This run series determines the biaxial strain in the (010) plane at which the volume per atom of LaAsP2 (C2/m) reaches 22.300 Å³, within 0.070 Å³. Each run is a PET-OMat-S calculation in UPET 0.3.1. Runs are possible only at the following settings: -3, -1.5, 0, +1.5 and +3 %.

A first calculation is made at 0 %. It returns 21.572 Å³. The value so far is too low. Since stretching a crystal usually gives it more volume, the next setting is taken from the side this points to. That setting is +1.5 %. It gives 21.923 Å³. Fitting a straight line to the last two runs gives an estimate of +3.1 %. The run is made at +3 %, the nearest available setting. The result is 22.316 Å³. The target of 22.300 Å³ is reached within the tolerance. The search stops after three runs.

The table below lists all runs described above, in the order in which they were made.

| strain (%) | volume per atom (Å³) |
|---|---|
| 0 | 21.572 |
| 1.5 | 21.923 |
| 3 | 22.316 |